To find a crystal with a maximum zone-centre phonon frequency without LO shift of 160.37 cm⁻¹, within 20.00 cm⁻¹, among 14 crystals that contain magnesium, we calculate the maximum zone-centre phonon frequency without LO shift of the candidates one by one, with SevenNet-0 in SevenNet 0.13.0. The mean atomic mass is already known for each candidate, as listed below.

```json
[
  {"candidate": "MgZnNF (P3m1)", "mean atomic mass (u)": 30.67},
  {"candidate": "MgS (wurtzite)", "mean atomic mass (u)": 28.18},
  {"candidate": "MgZn2CdS4 (Cm)", "mean atomic mass (u)": 49.46},
  {"candidate": "PrMg2Al2 (P4/nmm)", "mean atomic mass (u)": 48.70},
  {"candidate": "MgInBi (P4/nmm)", "mean atomic mass (u)": 116.03},
  {"candidate": "MgNb2O6 (Cmmm)", "mean atomic mass (u)": 34.01},
  {"candidate": "MgCu3O4 (P3m1)", "mean atomic mass (u)": 34.87},
  {"candidate": "Mg2Ti3GaO8 (R-3m)", "mean atomic mass (u)": 27.85},
  {"candidate": "Mg6As3P (R-3m)", "mean atomic mass (u)": 40.16},
  {"candidate": "Mg2ZrSiO6 (R3)", "mean atomic mass (u)": 26.39},
  {"candidate": "Ca2MgF6 (Immm)", "mean atomic mass (u)": 24.27},
  {"candidate": "MgCu2 (cubic Laves)", "mean atomic mass (u)": 50.47},
  {"candidate": "Mg2HfNbO6 (P4/mmm)", "mean atomic mass (u)": 41.60},
  {"candidate": "Mg2CuAgAs2 (P-4m2)", "mean atomic mass (u)": 61.65}
]
```

We are guided by earlier results for crystals that contain magnesium, in which those with a higher mean atomic mass mostly show a lower maximum zone-centre phonon frequency without LO shift.

For MgCu2, the first candidate, the maximum zone-centre phonon frequency without LO shift is 285.33 cm⁻¹. The result exceeds the target. Next comes Mg2CuAgAs2, with a higher mean atomic mass of 61.65 u, and it gives 228.85 cm⁻¹. Since the value is too high, we pick a candidate with a higher mean atomic mass. That is MgInBi, at 116.03 u, which yields 162.40 cm⁻¹. This crystal satisfies the requirement, and we can stop after three runs.